Reaching a target minimum direct gap in ZrHf2TiO8 (Pmm2) by varying the biaxial strain in the (001) plane

Goal: a minimum direct gap of 3.505 eV for ZrHf2TiO8 (Pmm2), within 0.006 eV, by choosing the biaxial strain in the (001) plane. Method: PBE, run in VASP 6.6.1. Runs are available only at -2, -1, 0, +1 and +2 %.

The search starts at 0 %, which gives 3.522 eV. This value is too high. One run does not show which way to go. So a second run is made at -2 %, and it gives 3.586 eV. A linear estimate from the last two runs points to about +0.5 %. The closest setting we can use is +1 %. The result there is 3.491 eV. The target of 3.505 eV is bracketed by 0 % and +1 %. There is no setting between these two. Neither result is within the tolerance. We report +1 % as closest, with 3.491 eV. A straight line between the two results hits the target at roughly +0.5 %.

The table lists every run described above, in the order in which it was made.

```
strain (%),minimum direct gap (eV)
0,3.522
-2,3.586
1,3.491
```